The task is to find the thickness of a film with (0001) faces at which the band gap of MgSnO3 (R-3) reaches 3.059 eV, within 0.010 eV. Each run is an LDA calculation in VASP. Calculations can be performed at 4.6, 9.3, 13.9 and 18.6 Å only.

The initial run is made at 18.6 Å and gives 3.011 eV. Only settings on one side of the first run remain, since that run sat at the end of the range and fell below the target. Running 9.3 Å gives 3.153 eV. The target lies between the results at 9.3 Å and 18.6 Å, so the next run is at 13.9 Å, between them. It gives 3.064 eV. This is within the tolerance of the target, and the search ends after three runs.